Which pressure gives Cs3AuTe (P6_3/mmc) a lattice parameter a of 8.1592 Å, within 0.0200 Å? This is found by calculation, with PBEsol in GPAW 26.7.0. The available settings are 0, 1, 2 and 4 GPa, and no others.

Starting at 0 GPa, the value comes out at 8.4753 Å.

So far the result is too high. It is known that pressure usually shortens the lattice parameters. The search therefore moves to 1 GPa, which gives 8.1656 Å.

This is close enough, and the search ends.